We want to find the thickness of a film with (110) faces at which Sr2SnO4 (Cmce) has an ionisation energy of 5.3 eV, give or take 0.1 eV. The runs use PBEsol in the unnamed code. The settings available for a run are 5.2, 7.8, 10.4 and 13 Å, and nothing in between.

The first run, at 10.4 Å, gives 5.1 eV. Since the result falls short and a single run shows no direction, we check 5.2 Å as well. There the value is 4.5 eV. The last step went the wrong way, so we turn around and try 13 Å, on the other side. It gives 5.3 eV. Since the value is within the tolerance, the workflow stops at this point.

All runs are summarised in the following table, kept in the order in which they ran.

\begin{tabular}{lr}
\hline
thickness (Å) & ionisation energy (eV) \\
\hline
10.4 & 5.1 \\
5.2 & 4.5 \\
13 & 5.3 \\
\hline
\end{tabular}